Using HSE06@PBE in GPAW, I went through 9 crystals of space group R3 one at a time to find one with a band gap of 2.75 eV, allowing 0.08 eV. The geometries came from an earlier relaxation with PBEsol.

Each candidate's mean atomic mass was known in advance and is given here.

```
candidate   mean atomic mass (u)
LiMgAgC2O6                 23.56
Al2SiSnO6                  29.68
MgZn4CdO6                  41.19
MgZnSi2O6                  24.18
CaZn5O6                    38.58
Li2HfMoO6                  38.43
Mg2TaMoO6                  42.15
NaHgAs3O6                  49.49
Au6AsPS6                  105.72
```

In earlier results for crystals of space group R3, the band gap was mostly smaller when the mean atomic mass was higher, which I used to pick the next candidate.

The search began with Au6AsPS6, for which I got 2.14 eV. That was too low, so I took a crystal with a lower mean atomic mass next: NaHgAs3O6, with a mean atomic mass of 49.49 u. It gave 2.79 eV. That was within the tolerance of the target, so this crystal was the one I was looking for.